Question: which of 15 crystals of four elements has a mean nearest-neighbour distance of 2.479 Å, within 0.030 Å? The mean nearest-neighbour distance is calculated with PBEsol in VASP, one candidate at a time. Known mean atomic mass of the candidates:

| candidate | structure | mean atomic mass (u) |
|---|---|---|
| Al8CoNi4Pt | P2/m | 50.33 |
| Ti2TaVMo2 | Imm2 | 86.59 |
| Pt3RuSi3Ge | R3 | 105.40 |
| MgZnSi2As4 | I-4 | 55.69 |
| ScIn3Cu4O8 | P2/m | 48.22 |
| BaZrSi2O7 | Imma | 36.07 |
| Hf2Si3Ge4C | R3m | 74.38 |
| AlGa2PN2 | I-4m2 | 37.57 |
| GaIn2As2N | Cm | 77.20 |
| Al3CoNi3Pt | Pm | 63.88 |
| In4BiAsP2 | P1 | 100.64 |
| K2La2BiSb | Imm2 | 114.46 |
| Co3PdSi3Ge | R3 | 55.01 |
| ZnCd3Se2S2 | R3m | 78.08 |
| In2AgAu2Pd5 | Pm | 126.35 |

The selection uses a trend seen in earlier results for crystals of four elements: a higher mean atomic mass mostly comes with a larger mean nearest-neighbour distance.

Starting with ScIn3Cu4O8 gives 1.907 Å.

Too low. Moving to a higher mean atomic mass, Ti2TaVMo2 (86.59 u) is calculated next and gives 2.687 Å.

A straight line through the previous two results gives a mean atomic mass of about 76.36 u for the target. Next is GaIn2As2N (77.20 u), the nearest remaining, with 2.204 Å.

The straight line through the two latest results reaches the target near a mean atomic mass of 82.55 u. The nearest candidate left is ZnCd3Se2S2, at 78.08 u, which gives 2.489 Å.

With a deviation from 2.479 Å inside the tolerance, this crystal is the one sought.